**Pressure and the volume per atom of Li2Se (antifluorite)**

Calculations with vdW-DF-cx in VASP are used to find the pressure at which Li2Se (antifluorite) attains a volume per atom of 15.31 Å³, to within 0.10 Å³. Calculations are available only at the settings 0, 2, 4, 6 and 8 GPa.

The search begins at 6 GPa, where the result is 15.90 Å³.

It is known that pressure lowers the volume per atom. As the result so far is too high, the search moves to 8 GPa, where the value is 15.37 Å³. This is within the tolerance, and the search ends after two runs.